## SiO2 (P3_121): setting the band gap by adjusting the thickness of a film with (0001) faces

The aim was a band gap of 3.94 eV for SiO2 (P3_121), within 0.01 eV, by adjusting the thickness of a film with (0001) faces. All runs were PBE calculations in GPAW. Bear in mind that the structures were relaxed with a different method, PBEsol, before these runs. We can run at 5.5, 7.3, 9.1 and 10.9 Å, but not at anything in between or beyond those.

Starting at 5.5 Å, I obtained 3.70 eV. The first run used a setting at one end of the range, and its result was too low. That leaves only the settings on one side, so I tried 9.1 Å next, which gave 3.89 eV. Still short of the target, though heading the right way, so I pushed on to 10.9 Å and got 3.94 eV. That falls within the tolerance, so no further runs were needed.

For reference, here are all the runs described above, in the order I did them.

<table>
<tr><th>thickness (Å)</th><th>band gap (eV)</th></tr>
<tr><td>5.5</td><td>3.70</td></tr>
<tr><td>9.1</td><td>3.89</td></tr>
<tr><td>10.9</td><td>3.94</td></tr>
</table>